Finding a crystal with a target volume per atom among crystals of space group I4/mmm

Here the search runs over crystals, not settings: 8 crystals of space group I4/mmm, each calculated in turn with PET-MAD-S 1.6 in UPET, until one has a volume per atom of 28.643 Å³ within 0.500 Å³.

We already have the mean atomic mass for all of them, as listed below.

\begin{tabular}{lr}
\hline
candidate & mean atomic mass (u) \\
\hline
HfAuGe & 149.4 \\
Hf5C2N3 & 95.8 \\
Sr2IrO4 & 61.6 \\
Pb4P & 172.0 \\
BaCu2As2 & 82.9 \\
NbRu2 & 98.3 \\
NaAgO & 49.0 \\
Zn2SnTe3 & 105.4 \\
\hline
\end{tabular}

Earlier results show a rule for crystals of space group I4/mmm: if the mean atomic mass is higher, the volume per atom is mostly larger too. The choice follows this rule.

Starting with Hf5C2N3, we get a volume per atom of 11.980 Å³.

The result is below the target, so we move to a higher mean atomic mass. The crystal Pb4P, at 172.0 u, gives 28.928 Å³.

That matches 28.643 Å³ closely enough, and we have found our crystal.